The share of Ga replaced by B is varied until the lattice parameter c of GaAlN2 (P3m1) lies within 0.02 Å of 4.90 Å. The lattice parameter c is obtained with PBEsol in Quantum ESPRESSO. Only the settings 0, 33.3, 66.7 and 100 % are available for calculation.

The first run, at 66.7 %, gives 4.77 Å. The value is too low. The direction is not yet known, so a further run is made at 100 %. It yields 4.67 Å. A linear estimate from the last two runs places the target near 23 %. The run at 33.3 %, the nearest available setting, gives 4.90 Å. This is within the tolerance. The search is complete.